MgO (rock salt): finding the biaxial strain in the (111) plane that gives a chosen minimum direct gap

For MgO (rock salt) I wanted the biaxial strain in the (111) plane at which the minimum direct gap reaches 4.26 eV, within 0.03 eV. I searched for it with PBEsol calculations in GPAW 26.7.0. Runs can be done at -1.6, -0.8, 0, +0.8 and +1.6 % and at no other setting.

My first run was at 0 %. It gave 4.61 eV. The result lies above the target, but one run says nothing about the direction, so I added a run at +1.6 %. That gave 4.26 eV. Since this lies within the tolerance, no further runs were needed. The search took two runs in total.